The aim is to find, among 12 crystals that contain aluminium, one whose shear modulus equals 105 GPa within 3 GPa. Candidates are calculated one at a time with PET-OMat-S, using UPET 0.3.1. The formation energy of each candidate is known from earlier calculations and is listed below.

| candidate | structure | formation energy (eV/atom) |
|---|---|---|
| Al7As2P3N2 | Imm2 | −0.586 |
| HfTaAlC | P-3m1 | −0.633 |
| Al2Cu3Ag3 | R-3m | −0.057 |
| AlNi2Cu | Pmm2 | −0.267 |
| Al4Sb3As | P-43m | −0.210 |
| Al4Te3 | R-3m | −0.112 |
| TiAl6Mo | C2/m | −0.361 |
| Al5InP6 | P3m1 | −0.543 |
| Al2SbAs | C222 | −0.296 |
| Y4Sc3AlN8 | P2/m | −1.674 |
| Al2InB3Sb3As3 | Cm | 0.295 |
| AlIn4P5 | Imm2 | −0.306 |

Earlier results for crystals that contain aluminium show that those with a higher formation energy mostly have a lower shear modulus. This guides the choice of candidates.

As the first candidate, Al4Sb3As has a shear modulus of 30 GPa. Since the result falls short of the target, the next candidate has a lower formation energy. This is Y4Sc3AlN8 (−1.674 eV/atom), which gives 111 GPa. The value is too high. We therefore turn to HfTaAlC, whose formation energy is higher at −0.633 eV/atom, and obtain 104 GPa. This matches the target of 105 GPa, so the search ends with this crystal.